Among 11 crystals that contain hydrogen, we look for one with a minimum direct gap of 5.106 eV, within 0.100 eV. Each candidate is calculated in turn with LAK in VASP. Each crystal structure had been relaxed with r2SCAN beforehand. Each candidate's mean atomic mass is already available, as listed here.

```
candidate    structure  mean atomic mass (u)
CaGeH2O4         I-42d                    22
GeP2H5CI3         Amm2                    44
NaTeHO4         P2_1/c                    31
AlHO2           Pmn2_1                    15
NaSb3H2O9          P-1                    36
K2Na2H4SeS3         Cm                    25
PbP2H5CI3         Amm2                    56
InHO2           Pmn2_1                    37
PbHBrO            Pnma                    76
Li4HN           I4_1/a                     7
CaH2CClO3         C2/m                    17
```

The choice of candidate follows a pattern seen earlier for crystals that contain hydrogen. Where the mean atomic mass is higher, the minimum direct gap is mostly smaller.

For NaTeHO4, calculated first, the result is 3.157 eV.

Since the value falls short of the target, AlHO2 follows, with a lower mean atomic mass of 15 u. It yields 7.259 eV.

Based on a straight line through the last two values, the target lies at a mean atomic mass of approximately 23 u. The closest candidate not yet calculated is CaGeH2O4, at 22 u, and its result is 5.142 eV.

This result lies within the tolerance, which identifies the crystal being searched for.